Task: find the strain along [001] under uniaxial stress at which the volume per atom of ScInCu2O4 (C2/m) reaches 13.43 Å³, within 0.01 Å³. Each trial is an r2SCAN calculation in VASP 6.6.1. The settings that can be run are -1.5, -0.75, 0, +0.75 and +1.5 %, and nothing in between.

The search begins at 0 %, which gives 13.33 Å³. So far the result is too low, and it is known that stretching a crystal usually gives it more volume. The search therefore continues with +0.75 % and obtains 13.38 Å³. From a linear estimate based on the last two runs, the target lies near +1.50 %. The closest setting we can use is +1.5 %, giving 13.43 Å³. That is close enough to 13.43 Å³ to lie within the tolerance, so the search stops after three runs.